Screening of crystals of space group I-4m2 for a target volume per atom

Target: a volume per atom of 23.0 Å³ within 0.7 Å³, among 9 crystals of space group I-4m2. Each candidate was calculated individually with PBE using VASP 6.6.1.

For all candidates, the mean atomic mass is already known and is given in the following table.

| candidate | mean atomic mass (u) |
|---|---|
| Hf2SiPbO8 | 60.02 |
| GeSb2Te4 | 118.08 |
| TaFeO4 | 50.13 |
| BaAgRhAs2 | 99.59 |
| Ge4Sn | 81.85 |
| SnPb | 162.95 |
| MnFeNi2 | 57.04 |
| GaInSbP | 84.32 |
| SnAs2Te2S2 | 83.98 |

For crystals of space group I-4m2, earlier results indicate that the volume per atom tends to be larger when the mean atomic mass is higher. This was used to select the next candidate.

1. For Hf2SiPbO8, the first candidate, the calculated volume per atom is 12.5 Å³.
2. To raise the result, a candidate with a higher mean atomic mass was selected: BaAgRhAs2, with 99.59 u. It gives 23.0 Å³.

The result matches the target of 23.0 Å³ within the tolerance, so this is the crystal sought.